Goal: find the share of Mg replaced by Cd at which CaMg2Sb2 (P-3m1) has a heat capacity at 300 K of 24.75 J/(K·mol of atoms), give or take 0.05 J/(K·mol of atoms). Method: PET-OMAD-S in UPET. The settings we could run are 0, 25, 50, 75 and 100 %. Nothing in between was computed.

At 100 % the result is 25.04 J/(K·mol of atoms). The value from the first run is too high, and that run used the end setting of the range. So the only settings worth trying are on the opposite side. With 50 % the result is 24.46 J/(K·mol of atoms). The last two runs, joined by a straight line, hit the target at roughly 75 %. 75 % is the nearest setting I can use, and it gives 24.75 J/(K·mol of atoms). That is within the tolerance, so the search stops here.